For a set of 15 crystals of space group P1, the task is to find one with a transverse speed of sound of 4.2 km/s, within 0.1 km/s. Candidates are calculated one by one with MACE-MPA-0 in MACE 0.3.16. Below, the table lists the mean atomic mass of each candidate, which is already known.

| candidate | mean atomic mass (u) |
|---|---|
| LuTaO4 | 69.99 |
| K4Zn3CdO6 | 40.07 |
| Li2HgSiTeSe3 | 75.88 |
| ZrTiV2O8 | 30.75 |
| MgZnCd2O4 | 47.31 |
| ZrHf2SnO8 | 57.91 |
| CoCu2Ag2Rh3 | 88.81 |
| Si3GeP4SeO | 37.58 |
| La8Se3S5O4 | 78.62 |
| LuScSiGeO7 | 39.33 |
| Zn12Te10SeS | 90.48 |
| Si2As3PO14 | 26.79 |
| ZnCd2Hg3Te6 | 138.13 |
| W2MoTeO12 | 48.95 |
| Si2GeSnO8 | 31.29 |

Earlier results for crystals of space group P1 show that those with a higher mean atomic mass mostly have a lower transverse speed of sound. This was used to guide the choice of the next candidate.

Starting with Li2HgSiTeSe3, the calculated transverse speed of sound is 1.6 km/s. Too low, so a crystal with a lower mean atomic mass is tried: Si2As3PO14, at 26.79 u, which gives 4.2 km/s. This is within the tolerance, and the search ended after two runs with this crystal.